At which pressure does the lattice parameter c of IrWMoO9 (P4mm) come to 11.301 Å, within 0.009 Å? I settle this with PBEsol calculations in VASP. I can run the calculations only at the following settings: 0, 3, 6 and 12 GPa.

I begin with a run at 0 GPa and obtain 11.343 Å. The result so far is too high. Since pressure usually shortens the lattice parameters, I move to 6 GPa, which gives 11.251 Å. A straight line through the last two runs reaches the target at about 2.7 GPa. The nearest available setting is 3 GPa, which gives 11.295 Å. This is within the tolerance, so I stop here.

I list the complete sequence of runs below, in the order in which I performed them.

| pressure (GPa) | c (Å) |
|---|---|
| 0 | 11.343 |
| 6 | 11.251 |
| 3 | 11.295 |